The question was which of 11 crystals that contain sodium had an elastic constant C33 of 68.24 GPa, within 6.00 GPa. The elastic constant C33 was calculated for one candidate at a time with PBEsol in Quantum ESPRESSO.

The table below lists the formation energy of the candidates, as obtained in earlier calculations.

```
candidate	structure	formation energy (eV/atom)
NaHgF2	R-3m	-1.7434
NaHF2	R-3m	-2.2894
NaHgAs3O6	R3	-1.0703
NaAlSi	P4/nmm	-0.0921
NaZnP	P4/nmm	-0.4013
NaTaN2	R-3m	-1.0254
NaPt2S3	R-3m	-0.6448
NaLiCo2O4	R-3m	-1.4807
NaSrP	P4/nmm	-0.6308
NaBO2	I-42d	-2.2561
NaMgAs	P4/nmm	-0.6231
```

In selecting candidates, I relied on the trend found earlier for crystals that contain sodium: those with a higher formation energy mostly showed a lower elastic constant C33.

For the first candidate, NaBO2, the calculation gave an elastic constant C33 of 187.63 GPa. As the result lay above the target, NaTaN2 was taken next for its higher formation energy of -1.0254 eV/atom, and it gave 202.79 GPa. The calculation for NaTaN2 did not follow the rule of thumb and led away from the target, so the formation energy was not the only factor. Further candidates were then tried. Since the result was too high, the next candidate was chosen with a higher formation energy. This was NaAlSi (-0.0921 eV/atom), which gave 65.30 GPa. With this result the crystal being looked for had been found, after three runs.